At which share of N replaced by P does the mean nearest-neighbour distance of BN (Fmm2) come to 1.85 Å within 0.02 Å? This was determined from a series of LDA calculations performed with GPAW. Runs are available at 0, 25, 50, 75 and 100 % and at no other settings.

The initial setting of 0 % results in 1.44 Å.

An undershoot at the very first run, which used the outermost setting, leaves a single direction open. Moving one step in that direction, to 50 %, gives 1.55 Å.

The previous step fell short of the target while moving the right way. The next setting, 75 %, gives 1.63 Å.

This moves towards the target but does not reach it. Continuing in the same direction to 100 % yields 1.84 Å.

This lies within the tolerance, and the search ends here.